Among 11 films that contain gallium, we look for one whose ionisation energy is 5.130 eV, to within 0.050 eV. Each candidate is calculated separately with PBE+D3(BJ), using GPAW. Before these calculations, the structures were relaxed with a different method, PBEsol. Before starting, it helps to recall the band gap of the candidates, known from earlier calculations:

| candidate | crystal structure | film | band gap (eV) |
|---|---|---|---|
| Ga2PN(11-20) | P3m1 | 3.5 Å | 2.316 |
| Ga3SbAsP(11-20) | P3m1 | 6.1 Å | 0.245 |
| LiGaS2(10-10) | P-3m1 | 9.2 Å | 1.633 |
| GaIn2P3(100) | I-4m2 | 10.1 Å | 0.954 |
| GaSb(10-10) | wurtzite | 7.5 Å | 0.532 |
| AlGaInP3(11-20) | P3m1 | 7.9 Å | 1.357 |
| GaP(110) | zinc blende | 7.7 Å | 1.270 |
| AlGa2BAs4(11-20) | P3m1 | 7.7 Å | 1.137 |
| GaInN2(11-20) | P3m1 | 10.1 Å | 0.787 |
| AlGaO3(11-20) | R3c | 7.3 Å | 2.310 |
| Ga2InAs2P(100) | Imm2 | 8.1 Å | 1.068 |

Among films that contain gallium, a larger band gap has mostly gone together with a higher ionisation energy in earlier results. This helps us decide which candidate to try next. For GaSb(10-10), the first crystal we calculate, the ionisation energy is 4.521 eV. This is too low, so we turn to a crystal with a larger band gap: AlGa2BAs4(11-20), whose band gap is 1.137 eV. It gives 5.118 eV. That matches the target of 5.130 eV, so this is the crystal we wanted, and the search is complete after two runs.